Which of 14 crystals that contain cadmium has a mean nearest-neighbour distance of 2.38 Å, within 0.03 Å? The mean nearest-neighbour distance is calculated one candidate at a time with r2SCAN in the unnamed plane-wave code. Known values of the mean atomic mass for all candidates:

```json
[
  {"candidate": "CaCdO2", "structure": "P4/nmm", "mean atomic mass (u)": 46.1},
  {"candidate": "CdSO4", "structure": "Cmcm", "mean atomic mass (u)": 34.7},
  {"candidate": "Cd3HgTe4", "structure": "P-43m", "mean atomic mass (u)": 131.0},
  {"candidate": "MgCdO2", "structure": "P4/nmm", "mean atomic mass (u)": 42.2},
  {"candidate": "CdSbO3", "structure": "R3", "mean atomic mass (u)": 56.4},
  {"candidate": "Cd2BiSbO6", "structure": "R3", "mean atomic mass (u)": 65.2},
  {"candidate": "CdBiO3", "structure": "R3", "mean atomic mass (u)": 73.9},
  {"candidate": "CdHgO2", "structure": "P4/nmm", "mean atomic mass (u)": 86.2},
  {"candidate": "CdS", "structure": "R3m", "mean atomic mass (u)": 72.2},
  {"candidate": "ZnCd2O3", "structure": "Cmc2_1", "mean atomic mass (u)": 56.4},
  {"candidate": "MgCdGe", "structure": "half-Heusler", "mean atomic mass (u)": 69.8},
  {"candidate": "CaCdO2", "structure": "P4/mmm", "mean atomic mass (u)": 46.1},
  {"candidate": "CdHgS2", "structure": "R3m", "mean atomic mass (u)": 94.3},
  {"candidate": "MgCd3Ge2", "structure": "Pn-3m", "mean atomic mass (u)": 84.5}
]
```

For crystals that contain cadmium, a higher mean atomic mass mostly goes with a larger mean nearest-neighbour distance. The choice of candidate follows this.

The search begins with CdHgS2. The calculated mean nearest-neighbour distance is 2.55 Å.

Too high. Next is CdHgO2, whose mean atomic mass is lower at 86.2 u. The result is 2.36 Å.

That is within the tolerance, so this crystal is the one sought. The search took two runs.